# Crystals that contain silicon: screening by density

Goal: which of 13 crystals that contain silicon has a density of 5.932 g/cm³, within 0.400 g/cm³? Density calculated one candidate at a time, with r2SCAN in VASP. Mean atomic mass is already known for every candidate. Listed below.

```
candidate,structure,mean atomic mass (u)
Zr2Pd12Si3Ge,P-6,89.8
Si2GeP4,P2_1/m,36.1
Rb8SiGeO8,P1,50.7
HfTiV2Si4,R3m,55.1
RuSi,Pnma,64.6
ZrTi2SiO8,Cmmm,28.6
MgZn2Si2GeP6,Cm,39.1
Pt4SiGe,P4/mmm,146.8
NbMoSi2Ge2,F222,65.0
ZrSiO4,P-4m2,30.6
Si4SnC,Imm2,40.5
Pt4Si3Ge,Cmc2_1,117.2
PtIrSi2,Pm,110.9
```

For crystals that contain silicon, a higher mean atomic mass mostly goes with a higher density. That is from earlier results. We use it to pick the next candidate. Started with Si2GeP4. Got 2.714 g/cm³. Under target, so higher mean atomic mass next. Candidate NbMoSi2Ge2, mean atomic mass 65.0 u. Result: 7.237 g/cm³. Linear estimate for mean atomic mass: 56.7 u. HfTiV2Si4 is closest among those left, with 55.1 u. Value 6.093 g/cm³. This crystal is the one we wanted. Search done after three runs.